## Which of the crystals that contain oxygen has the electronic permittivity we want

We look for a crystal with an electronic permittivity of 3.349, within 0.090, among 8 crystals that contain oxygen, calculating one candidate after another with AK13 in VASP. Each structure had first been relaxed with PBEsol, a separate method from that used for the calculations themselves.

Here are the candidates alongside their band gap, as found in earlier calculations.

```
candidate   structure  band gap (eV)
Li3Al2GaO6       C2/m           6.56
Li3AlGa2O6       C2/m           5.78
Ba2ZrTiO6       Fm-3m           2.90
LiAlO2           R-3m           8.21
Ba2TiPbO6       Fm-3m           1.84
Ba2HfTiO6       Fm-3m           2.99
LiGaO2           R-3m           5.28
Ba2TiSnO6       Fm-3m           3.31
```

Looking at earlier results for crystals that contain oxygen, a larger band gap generally comes with a lower electronic permittivity. This trend, limited to crystals that contain oxygen, shapes the search.

1. The search opens with Li3AlGa2O6, and the result is 3.124.
2. The last result is too low. Going to a smaller band gap means LiGaO2, with 5.28 eV, and its result is 3.287.

With that result, the search has found its crystal, after two runs.